# Finding the biaxial strain in the (100) plane at which K4AgAuBi2 (C2/m) has the desired strain normal to the plane

This search concerns K4AgAuBi2 (C2/m): which biaxial strain in the (100) plane brings its strain normal to the plane to 0.796 %, within 0.080 %? Each run is a calculation with SevenNet-0 in SevenNet. Only the settings -1, -0.5, +0.5 and +1 % are available for runs.

Starting at −0.5 %, the result is 0.367 %.

The value obtained is too low. Physically, a crystal that is stretched in a plane usually gets thinner across it. The search accordingly proceeds to −1 %, with a result of 0.765 %. The result lies within the tolerance of the target value, so the search is complete after two runs.